We search 11 crystals of two elements for a crystal with a density of 8.65 g/cm³, accepting deviations up to 0.20 g/cm³. Each candidate is calculated separately with LAK in VASP. The table below gives the known mean atomic mass of all candidates.

```
candidate             mean atomic mass (u)
MoN (NiAs type)                         55
NbGe (P2_13)                            83
Si3Ge (P-4m2)                           39
SnO2 (rutile)                           50
HgTe (zinc blende)                     164
TaAs (P-62m)                           128
Cr2Ga (I4/mmm)                          58
Ge3C (P3m1)                             57
TiMo3 (Immm)                            84
AlP (WC type)                           29
Mg2Pb (antifluorite)                    85
```

Among crystals of two elements, a higher mean atomic mass has in earlier results mostly gone together with a higher density. The search uses this to decide which candidate to try.

We begin with Cr2Ga, and the calculation gives 7.55 g/cm³.

Because the last result is too low, we move to TiMo3, whose mean atomic mass of 84 u is higher. The calculation yields 8.52 g/cm³.

Since the value falls inside the tolerance, the search ends here with this crystal as the one sought.